The aim here is to find the strain along [100] under uniaxial stress at which Hg2P3Cl (C2/c) has a volume per atom of 21.69 Å³ to within 0.01 Å³. We address this with PBEsol in VASP. Runs are available at -0.8, 0, +0.8 and +1.6 % and at no other settings.

The first run, at +1.6 %, gives 21.72 Å³. The value so far is too high. Since stretching a crystal usually gives it more volume, the next run moved to +0.8 %, which gave 21.68 Å³. That result lies within the tolerance, and no further runs were needed. The search took two runs in total. If we interpolate between the calculated points, a value of exactly 21.69 Å³ corresponds to about +1.000 %.